# Search over biaxial strain in the (001) plane for a chosen minimum direct gap of ZrHfTi2O8 (I-4)

At which biaxial strain in the (001) plane does the minimum direct gap of ZrHfTi2O8 (I-4) come to 3.09 eV, within 0.01 eV? This was answered with PBEsol calculations in CP2K 2026.2. The calculations used structures relaxed beforehand with PBE. Runs were possible only at 0, +0.5, +1 and +1.5 %.

The first run, at +0.5 %, gave 3.17 eV. The value was above the target. With a single run the direction was unknown, so a second run followed at +1 %, giving 3.13 eV.

From a straight line through the last two points, the target lay at about +1.50 %. A run at the nearest available setting, +1.5 %, returned 3.09 eV. The tolerance was met at this point, and the search for 3.09 eV was complete.